The question to be answered is which of 14 crystals that contain germanium has a volume per atom of 20.13 Å³, within 0.30 Å³. The volume per atom is calculated for one candidate at a time with PBE in SIESTA.

Values of mean atomic mass, already available for all candidates, are listed here.

| candidate | mean atomic mass (u) |
|---|---|
| ZrPtGe (half-Heusler) | 119.6 |
| ZnGeN2 (P3m1) | 41.5 |
| WSiGe (I4mm) | 94.9 |
| Si2GeSn3N8 (Pm) | 42.6 |
| HfNiGe (P4/nmm) | 103.3 |
| SiGeSn2N4 (Pma2) | 49.3 |
| Si2GeSnC2 (Imm2) | 45.3 |
| GePb2C (P-4m2) | 124.8 |
| HfGeO3 (Amm2) | 59.8 |
| GeSn2N4 (Pm) | 52.3 |
| PdRuGe2 (Pmn2_1) | 88.2 |
| Si4Ge5Sn2C (Cm) | 60.4 |
| SnGeSiC (P3m1) | 57.9 |
| Hf2GeSn (R3m) | 137.1 |

Earlier results for crystals that contain germanium show that those with a higher mean atomic mass mostly have a larger volume per atom. This is used to guide the choice of the next candidate.

1. The search is begun with HfGeO3, for which 14.25 Å³ is obtained.
2. This is too low, so a crystal with a higher mean atomic mass is taken next: HfNiGe, whose mean atomic mass is 103.3 u. It gives 15.79 Å³.
3. Since the result falls short of the target, the next candidate should have a higher mean atomic mass. Hf2GeSn is chosen (137.1 u), and 22.54 Å³ is obtained.
4. If the last two results are joined by a straight line, the target corresponds to a mean atomic mass of roughly 125.0 u. Among those not yet calculated, GePb2C (124.8 u) is nearest, and the result is 26.84 Å³.
5. Against expectation, GePb2C has taken the search further from the target. Thus the mean atomic mass alone does not decide the outcome, and further candidates must be tried. Since the result exceeds the target, the next candidate should have a lower mean atomic mass. ZrPtGe is chosen (119.6 u), and 19.96 Å³ is obtained.

The crystal sought has thus been found, after five runs.